### YHF (half-Heusler): finding the right pressure for a target mean nearest-neighbour distance

Take YHF (half-Heusler). Which pressure gives it a mean nearest-neighbour distance of 2.26 Å, to within 0.01 Å? We'll find out by running optB86b-vdW in VASP 6.6.1. Runs are possible at 0, 4, 8 and 12 GPa. That's the full list.

First run: 0 GPa. Result: 2.33 Å. Our value is too high. Because pressure usually brings the atoms closer together, the next step is 8 GPa. It gives 2.28 Å. A linear estimate from the last two runs says about 11.2 GPa. Closest available is 12 GPa. It gives 2.25 Å. Close enough to 2.26 Å. We can stop.

The table below lists every run so far, in order.

```
pressure (GPa)  mean nearest-neighbour distance (Å)
0                                              2.33
8                                              2.28
12                                             2.25
```